**Finding the shear strain between [11-20] and [0001] at which CdSe (wurtzite) reaches a target band gap**

For CdSe (wurtzite), which shear strain between [11-20] and [0001] brings the band gap to 1.542 eV, within 0.006 eV? We calculate it with HSE06, using VASP 6.6.1. The available runs are at 0, +2.25, +4.5 and +6.75 % only.

The first calculation is at +4.5 %, and it gives 1.495 eV. This is below the target, and one run is not enough to know which way to move. At 0 % the result is 1.566 eV. Fit a straight line to the last two results and the target lands at roughly +1.5 %. At +2.25 %, the nearest setting, we get 1.538 eV. That is inside the tolerance. No further runs are needed.